The strain along [0001] under uniaxial stress required for a target band gap in MgSiSbN (P3m1)

We sought the strain along [0001] under uniaxial stress at which the band gap of MgSiSbN (P3m1) reaches 0.35 eV within 0.01 eV, using RPBE calculations in VASP. Calculations are available only at the following settings: -2, -1, 0 and +1 %.

The first run, at +1 %, gives 0.15 eV. A value below the target at the limiting setting restricted the search to the settings on the opposite side. Accordingly, -1 % was chosen for the second run, and it gave 0.28 eV. From a linear estimate based on the last two runs, the target should be reached near -2.1 %. The run at -2 %, the nearest available setting, gives 0.34 eV. With the target of 0.35 eV reproduced within the tolerance, the search is complete.

The complete set of runs is given in the following table, ordered as they were performed.

| strain (%) | band gap (eV) |
|---|---|
| 1 | 0.15 |
| -1 | 0.28 |
| -2 | 0.34 |